The aim of this search is to find the share of Sb replaced by Ge at which the lattice parameter b of AlGa2InSb4 (Pmm2) reaches 4.3427 Å, within 0.0080 Å. The question is answered with PET-OMAD-S calculations in UPET. It should be kept in mind that the runs are restricted to the settings 0, 6.25, 12.5 and 25 %.

As a starting point, a run at 25 % yields 4.2392 Å. With the first run at an extreme setting and its value too low, all remaining choices lay on one side. Of these, 6.25 % was taken next. Its result was 4.3775 Å.

A straight line through the last two results reaches the target at about 11.0 %. The nearest available setting is 12.5 %, which gives 4.3466 Å. The value now agrees with the target of 4.3427 Å within the tolerance, and the search is complete after three runs.